## Picking a crystal by its mean nearest-neighbour distance from crystals of two elements

I look among 15 crystals of two elements for one with a mean nearest-neighbour distance of 2.4840 Å, within 0.0400 Å. Each candidate is calculated separately with SevenNet-0 in SevenNet.

The mean atomic mass of each candidate is already known and listed below.

```
candidate    structure  mean atomic mass (u)
GeC           wurtzite                 42.32
BaGa5           P6/mmm                 80.99
ReW3             Pm-3n                184.43
Cu2Sb           P4/nmm                 82.95
Al2O3             C2/m                 20.39
Si2Ge             C2/m                 42.93
WMo6               R-3                108.51
PtPb         NiAs type                201.14
RuSi             P2_13                 64.58
GdB12            Fm-3m                 22.07
Al2O3              R3m                 20.39
Ge7Pb             P3m1                 89.45
Si3Ge            P-4m2                 39.22
KBi2       cubic Laves                152.35
IrSi             P2_13                110.15
```

Among crystals of two elements, earlier results show that a higher mean atomic mass mostly comes with a larger mean nearest-neighbour distance. So I use the mean atomic mass to decide which candidate to try. For WMo6, the first candidate, I get a mean nearest-neighbour distance of 2.7334 Å. Since the value is too high, I move to BaGa5, whose mean atomic mass is lower at 80.99 u. The result is 2.8798 Å. This does not follow the rule of thumb: the result for BaGa5 is further from the target. So mean atomic mass is not everything, and the search goes on. I need a lower value, so I go to a crystal with a lower mean atomic mass. For Si3Ge, with 39.22 u, I get 2.3809 Å. The last two results, joined by a straight line, point to a mean atomic mass of about 47.85 u. I pick Si2Ge, the nearest remaining candidate with 42.93 u, which gives 2.3836 Å. Since the value is too low, I move to RuSi, whose mean atomic mass is higher at 64.58 u. The result is 2.4927 Å. It matches the target of 2.4840 Å within the tolerance, so this is the crystal I was looking for.